**Screening of crystals of space group P-4m2 for a given band gap**

Task: find which of 12 crystals of space group P-4m2 has a band gap of 1.42 eV, within 0.08 eV. The band gap is calculated for one candidate at a time with LDA in Elk. Prior to these calculations, all structures had been relaxed with PBEsol. Candidates and their known mean atomic masses:

```json
[
  {"candidate": "YNbO4", "mean atomic mass (u)": 41.0},
  {"candidate": "HfSnO4", "mean atomic mass (u)": 60.2},
  {"candidate": "GaInP2", "mean atomic mass (u)": 61.6},
  {"candidate": "Si5Ge3", "mean atomic mass (u)": 44.8},
  {"candidate": "Si3Pb", "mean atomic mass (u)": 72.9},
  {"candidate": "ScAlN2", "mean atomic mass (u)": 25.0},
  {"candidate": "GaInAs2", "mean atomic mass (u)": 83.6},
  {"candidate": "GaInSb2", "mean atomic mass (u)": 107.0},
  {"candidate": "ZrHf3O8", "mean atomic mass (u)": 62.9},
  {"candidate": "GeSiC2", "mean atomic mass (u)": 31.2},
  {"candidate": "Ta2AgSb3", "mean atomic mass (u)": 139.2},
  {"candidate": "In2AsP", "mean atomic mass (u)": 83.9}
]
```

Earlier results for crystals of space group P-4m2 show that those with a higher mean atomic mass mostly have a smaller band gap. This guides the choice of candidates.

Run 1: In2AsP, 0.00 eV.

Too low. Moving to a lower mean atomic mass, Si5Ge3 (44.8 u) is calculated and yields 0.39 eV.

The result is too low. ScAlN2, with a lower mean atomic mass (25.0 u), follows and gives 2.05 eV.

By a linear estimate the target corresponds to a mean atomic mass of about 32.5 u. The nearest remaining candidate, GeSiC2 (31.2 u), gives 1.45 eV.

The value agrees with 1.42 eV within tolerance, which identifies this crystal as the one being searched for.